This section determines the pressure for which the lattice parameter a of SrCN2 (R-3m) is 3.88 Å within 0.01 Å. All runs use rev-vdW-DF2 in CP2K. Runs are available at 0, 2, 4, 6 and 8 GPa and at no intermediate or further settings.

The run at 8 GPa is the first and gives 3.79 Å. So far the result is too low. From physics, pressure usually shortens the lattice parameters. Accordingly, 4 GPa was run next, and it gave 3.88 Å. This is within the tolerance, so the search ends after two runs.